Here the aim is to find, among 10 crystals that contain gallium, one with a volume per atom of 11.8 Å³, within 0.7 Å³. The calculations use SevenNet-l3i5+D3(BJ) in SevenNet 0.13.0 and cover one candidate at a time. The table lists each candidate with its mean atomic mass, which is already known.

| candidate | mean atomic mass (u) |
|---|---|
| Al2GaAs3 (Imm2) | 58 |
| Ga2InSb2As (I-4m2) | 95 |
| Ga3InSbAs3 (Cm) | 84 |
| LiGaSeS (I2_12_12_1) | 47 |
| GaIn3S4 (Cm) | 68 |
| GaAlAs2 (R3m) | 62 |
| GaInN2 (P-4m2) | 53 |
| AlGaO3 (C2/m) | 29 |
| ScGaIn2O6 (R3) | 44 |
| GaInAg2Te4 (I-4) | 114 |

Earlier results for crystals that contain gallium show that those with a higher mean atomic mass mostly have a larger volume per atom. This guides the choice. The first calculation is for Ga3InSbAs3. Its volume per atom is 25.6 Å³. This is too high. So the next candidate should have a lower mean atomic mass. It is AlGaO3, with a mean atomic mass of 29 u. It gives 10.2 Å³. A straight line through the last two results puts the target at a mean atomic mass of about 35 u. Of the candidates left, ScGaIn2O6 comes nearest, at 44 u. It gives 11.9 Å³. So this crystal meets the target of 11.8 Å³. The search stops.